The pressure is varied until the lattice parameter c of AlInAsP (Pmm2), calculated with PET-OMAD-S in UPET, lies within 0.0080 Å of 5.7416 Å. Calculations are available only at 0, 1.5, 3 and 6 GPa.

The first result, at 3 GPa, is 5.7053 Å. 0 GPa comes next and gives 5.7896 Å. It was chosen because the value so far is too low and pressure usually shortens the lattice parameters. By a straight line through the last two points the target lies at about 1.7 GPa. The run at 1.5 GPa, nearest to it, gives 5.7459 Å. This is within the tolerance, so the search ends after three runs.